We want the biaxial strain in the (0001) plane that brings the minimum direct gap of SiO2 (P6_222) to 5.950 eV, with a tolerance of 0.003 eV. To find it, we run calculations with PBE+D3(BJ) in SIESTA at several settings. Only the settings -2, -1, 0, +1 and +2 % are open to us, so we work with these.

At 0 %, the first calculation gives 5.928 eV. We are below the target and need a second point to find the direction. At -2 %, the result is 5.848 eV.

Drawing a straight line through the last two points, we expect the target near +0.6 %. We run the closest setting, +1 %, and get 5.950 eV. This meets the target of 5.950 eV within the tolerance, which took three runs in all.